Objective: find the biaxial strain in its plane at which the ionisation energy of Bi2Te2S (single layer) reaches 6.389 eV, within 0.008 eV. Method: PBE0@PBE calculations in GPAW. Before these calculations, all structures had been relaxed with PBE. The accessible settings are limited to 0, +1, +2 and +4 %.

A first calculation at 0 % returns 6.218 eV. The extreme setting used first gave a value below the target, so the search continues on one side only, with +1 %. The result is 6.273 eV.

The last two runs, joined by a straight line, give an estimate of about +3.1 %. The next run is at +4 %, the nearest setting available, and gives 6.388 eV. This is within tolerance of the target, and the search ends.